The task is to find the biaxial strain in the (0001) plane at which SnPbP2 (R3m) has a band gap of 0.16 eV, within 0.02 eV, using PBE+D3 in ABINIT. The geometries used here had been relaxed with PBE+D3(BJ). Calculations are available only at the following settings: 0, +1.5, +3 and +4.5 %.

The search begins at 0 %, with a result of 0.45 eV.
Because the first setting lay at the limit of the range and the value came out too high, only one side is left to search. The run at +3 % gives 0.15 eV.
The target of 0.16 eV is thus met within the tolerance, and the search stops here.